Search over biaxial strain in the (0001) plane for a target mean nearest-neighbour distance in Si3Ge3N8 (R-3m)

We looked for the biaxial strain in the (0001) plane at which Si3Ge3N8 (R-3m) has a mean nearest-neighbour distance of 1.867 Å, to within 0.001 Å, using SevenNet-0 in SevenNet. Only the settings 0, +0.5, +1 and +1.5 % were available for the runs.

The search began at 0 %. The result was 1.852 Å. Because stretching a crystal usually moves its atoms apart and the last result was too low, the next setting followed directly: +0.5 %. Its run gave 1.857 Å.

A linear estimate from the last two runs gave about +1.50 %. At +1.5 %, the nearest available setting, the result was 1.867 Å. This was within the tolerance, so the search ended after three runs.

For reference, all runs are given below in the order in which they were performed.

| strain (%) | mean nearest-neighbour distance (Å) |
|---|---|
| 0 | 1.852 |
| 0.5 | 1.857 |
| 1.5 | 1.867 |